# Adjusting biaxial strain in the (110) plane to obtain a given volume per atom for NiSi2 (fluorite)

Using SIESTA with LDA, I determine at which biaxial strain in the (110) plane the volume per atom of NiSi2 (fluorite) is 12.80 Å³, to within 0.02 Å³. I can run the calculations only at the following settings: 0, +0.75, +1.5 and +2.25 %.

My first calculation is at +2.25 %, with a result of 13.13 Å³. The result so far is too high. Since stretching a crystal usually gives it more volume, I move to +1.5 %, which gives 13.01 Å³.

The linear estimate from the last two runs is about +0.19 %. The closest setting is 0 %. It gives 12.80 Å³. The result lies within the tolerance. I end the search after three runs.